The goal here is to find, among 12 crystals of four elements, a crystal with a volume per atom of 12.2 Å³, within 0.8 Å³. Each candidate is calculated separately with PBE in VASP.

Here are the candidates with their mean atomic mass, which is known in advance.

```
candidate             mean atomic mass (u)
Ba2Hf2Te3Se3 (P-6m2)                 125.1
Al12Sb2AsP9 (Cm)                      38.4
CaGaGeH (P3m1)                        45.9
Y2ScClO4 (P4/mmm)                     40.3
PrTiSO2 (P4/mmm)                      50.6
VSnPbC (Pmm2)                         97.2
Li2ScTaCo4 (R-3m)                     59.4
Y2Al3BN6 (P3m1)                       29.5
BaCaZnN2 (Cmcm)                       54.2
Y4CdAs4S (R3m)                        80.0
HfTiTa2Si8 (Pm)                       67.7
BaNb2P2O11 (R-3m)                     35.1
```

Earlier results for crystals of four elements show that those with a higher mean atomic mass mostly have a larger volume per atom. We use this to guide the choice of the next candidate.

First, we calculate VSnPbC. The result is 22.9 Å³. That is too high. Moving to a lower mean atomic mass, we take BaCaZnN2, whose mean atomic mass is 54.2 u. Its result is 19.9 Å³. Too high. The next choice is BaNb2P2O11, with a lower mean atomic mass of 35.1 u, and it yields 15.2 Å³. The value lies above the target. We therefore choose a crystal with a lower mean atomic mass, namely Y2Al3BN6 (29.5 u), which gives 12.3 Å³. Since this is close enough to 12.2 Å³, we have found the crystal and stop here after four runs.